The aim here is to find at which pressure the shortest interatomic distance of MoS2 (2H-MoS2 type) comes to 2.264 Å, within 0.007 Å. I answer this with PBEsol calculations in the unnamed code. Calculations can be carried out only at the following settings: -2, -1, 0, 3, 7, 15, 30, 50, 75 and 100 GPa.

The initial calculation at −1 GPa resulted in 2.383 Å.

Given that pressure usually brings the atoms closer together, and that the value so far was too high, the appropriate next setting was 0 GPa. At this setting I found 2.380 Å.

A linear estimate from the last two runs places the target near 38.7 GPa. I therefore ran at 30 GPa, the closest setting available, and obtained 2.318 Å.

From a linear estimate through the last two points, the target should lie at roughly 56.1 GPa. I chose 50 GPa as the nearest available setting, which gave 2.292 Å.

The last two runs, joined by a straight line, point to about 71.5 GPa. At 75 GPa, the closest available setting, I obtained 2.266 Å.

With this value inside the tolerance, I stopped the search after five runs in total.